We search 11 crystals of space group R3m for an effective hole mass of 0.68 mₑ, allowing a deviation of 0.01 mₑ. The calculations, one candidate at a time, use PBEsol in VASP.

The following table shows the minimum direct gap for each candidate, as obtained in earlier calculations.

```
candidate    minimum direct gap (eV)
Al4GaP5                         2.10
Cs2HfI3Cl3                      2.47
ScAgSeS                         1.38
MgPbTeSe                        0.89
Mg4TeSe3                        1.47
Mg4HgSe2S3                      0.84
Mg2Zn2CdSe5                     1.02
Mg2ZnCd2Te5                     1.03
AlGa3TlP5                       0.58
Mg2BeCd2Te5                     1.41
Al7InP8                         1.96
```

Since earlier results for crystals of space group R3m show that those with a larger minimum direct gap mostly have a larger effective hole mass, we let the minimum direct gap guide our choice. We start with Mg4HgSe2S3, whose effective hole mass comes out as 0.32 mₑ. Since we are below the target, the next candidate should have a larger minimum direct gap. We choose Cs2HfI3Cl3, whose minimum direct gap is 2.47 eV, and get 0.68 mₑ. The search among the crystals is complete, since this one meets the target of 0.68 mₑ.